# Matching a target band gap in ZrSO (P4/nmm) through the biaxial strain in the (110) plane

Here the goal is a band gap of 1.096 eV for ZrSO (P4/nmm), within 0.005 eV, and the setting to vary is biaxial strain in the (110) plane. All runs use r2SCAN in the unnamed plane-wave code. As for the grid, it covers -3.6, -2.4, -1.2 and 0 % and nothing in between, since no other settings could be run.

First try: 0 %, which gives 1.188 eV. With the first run at the end of the range already too high, the search could only move one way. Running -2.4 % gave 1.110 eV. Still short of the target after a step the right way, so the run goes on to -3.6 %. It gives 1.084 eV. The search ends without a match. Results for -3.6 % and -2.4 % bracket 1.096 eV, yet both miss the tolerance. Of the two, -3.6 % is closer (1.084 eV). A linear estimate puts the target at about -3.0 %.